The aim of this part of the work was to locate the share of Te replaced by Se for which the formation energy of WMoTe4 (single layer) equals -0.39 eV/atom within a tolerance of 0.02 eV/atom. The calculations were carried out with PET-OMAD-S in UPET. Since runs are possible only at 0, 25, 50, 75 and 100 %, the answer is restricted to these values.

The search started from 0 %, which gives a value of -0.14 eV/atom.

With the first run at the edge of the range giving too high a value, the search could continue in one direction only, and the run at 50 % then gave -0.38 eV/atom. This value lies within the tolerance, so the search was complete after two runs.